The task is to find the biaxial strain in the (11-20) plane at which the mean nearest-neighbour distance of MgZn2Te3 (P3m1) reaches 2.7100 Å, within 0.0020 Å. PET-OMat-S calculations in UPET provide the answer. The setup permits calculations at -1.6, -0.8, 0, +0.8 and +1.6 % and at no other settings.

The search begins at 0 %, which gives 2.6986 Å. The current result is too low, and stretching a crystal usually moves its atoms apart. The search therefore tries +1.6 % next and obtains 2.7199 Å. From the last two runs, a linear estimate gives about +0.86 %. The closest setting is +0.8 %, and it gives 2.7091 Å. This lies within the tolerance around the target of 2.7100 Å, so the search stops after three runs.

The runs described above appear below in chronological order.

| strain (%) | mean nearest-neighbour distance (Å) |
|---|---|
| 0 | 2.6986 |
| 1.6 | 2.7199 |
| 0.8 | 2.7091 |